In this example we search for a value of the strain along [100] under uniaxial stress. At that value, the band gap of ZrHfMo4O16 (C2/m) should be 3.32 eV, give or take 0.02 eV. We use r2SCAN in VASP for every run. The crystal structures were relaxed before these calculations. This was done with another method, PBEsol. Only the following settings can be chosen for a run: 0, +1, +2 and +3 %.

First we try 0 %. We obtain 3.23 eV. A result that is too low at the outermost setting leaves only one direction open. The subsequent run therefore used +2 %, for which the value was 3.28 eV. A linear estimate from the last two runs points to about +3.6 %. We cannot use that exact value. The closest setting is +3 %, and it gives 3.39 eV. The settings +2 % and +3 % are neighbours. The target of 3.32 eV lies between their results. Neither result is within the tolerance, though. The closer one is +2 %, with 3.28 eV. A straight line between the two results reaches the target at about +2.4 %.

The next table repeats each run from the steps above. The rows follow the order of the runs.

```
strain (%)  band gap (eV)
0                    3.23
2                    3.28
3                    3.39
```